### Finding the pressure that gives TiNbGe2 (Cmmm) its desired Fermi velocity

The aim here is to find the pressure at which TiNbGe2 (Cmmm) attains a Fermi velocity of 4.490 ×10⁵ m/s, to within 0.010 ×10⁵ m/s. The answer comes from calculations with r2SCAN, run in VASP 6.6.1. Within this study, a crystal can be computed at 0, 2.5, 5, 7.5 and 10 GPa only.

An initial run is made at 0 GPa, and it gives 4.382 ×10⁵ m/s. With the extreme setting of the first run giving too low a result, every remaining candidate lay on a single side of it. Of these, 2.5 GPa was tried next, and the calculation returned 4.436 ×10⁵ m/s.

The two latest results, joined by a straight line, suggest about 5.0 GPa. At 5 GPa, the closest available value, the calculation gives 4.496 ×10⁵ m/s. That is close enough to the target of 4.490 ×10⁵ m/s, so the search stops after three runs.